For Ta2N (CdI2 type), we look for the thickness of a film with (10-10) faces that brings the density of states near the Fermi level to 0.64 states/eV per atom, allowing a tolerance of 0.01 states/eV per atom. Each run is a PBE calculation in Quantum ESPRESSO. Keep in mind that runs are possible at 5.4, 8.1, 10.8 and 13.4 Å and at no other settings.

We begin at 10.8 Å, which gives 0.61 states/eV per atom. The result falls short of the target, and we do not yet know which way to go. So we try 8.1 Å, where the value is 0.64 states/eV per atom. With this, the target of 0.64 states/eV per atom is met within the tolerance, and we stop.